### Search among point defects in crystals that contain antimony for a given defect formation energy

Among 8 point defects in crystals that contain antimony, one is sought whose defect formation energy lies within 0.090 eV of 3.473 eV. The defect formation energy is obtained candidate by candidate from PBE calculations in Quantum ESPRESSO 7.5. Values of the maximum shift of a host atom from earlier calculations are given for each candidate in the table below.

| candidate | crystal structure | defect | max. shift of a host atom (Å) |
|---|---|---|---|
| Ga3SbAsP | P3m1 | P-on-Ga antisite (next to 1 P and 3 Sb), cell of 24 atoms | 0.05 |
| In4SbAs2P | R3m | As vacancy (site 2 of 2), cell of 31 atoms | 0.46 |
| BaCd2Sb2 | P-3m1 | Sb vacancy, cell of 29 atoms | 0.68 |
| RuSb2 | Pnnm | Sb-on-Ru antisite, −2.4% biaxial strain in the (001) plane, cell of 24 atoms | 0.38 |
| Nb6AlSb | Pm-3 | Nb-on-Sb antisite, cell of 32 atoms | 0.03 |
| SrSb2O6 | P-31m | Sb interstitial, cell of 28 atoms | 2.01 |
| Ga4In2Sb3As3 | P3m1 | As-on-Sb antisite (site 2 of 3), cell of 36 atoms | 0.17 |
| Al2SbP | P-4m2 | Sb-on-P antisite, cell of 32 atoms | 0.22 |

Among point defects in crystals that contain antimony, a larger maximum shift of a host atom has mostly gone with a higher defect formation energy in earlier results, and the choice is guided by this.

The search begins with the Sb-on-P antisite in Al2SbP, which gives 0.751 eV. With the result below the target, the Sb interstitial in SrSb2O6 follows, having a maximum shift of a host atom of 2.01 Å, which is larger. Its result is 3.536 eV. With the target of 3.473 eV met within the tolerance, the search ends here, after two runs, with this crystal.